Target: a minimum direct gap of 2.85 eV for AlBN2 (P3m1), within 0.03 eV, to be reached by adjusting the thickness of a film with (11-20) faces. Runs use LAK in VASP. Structures were relaxed beforehand with PBEsol. Runs are possible only at 4.3, 5.7, 7.1 and 8.6 Å.

Starting at 5.7 Å: 2.75 eV. This falls short, and the right direction is not yet known. A second run at 7.1 Å gives 2.84 eV. Target reached within the tolerance after two runs, so no further runs are needed.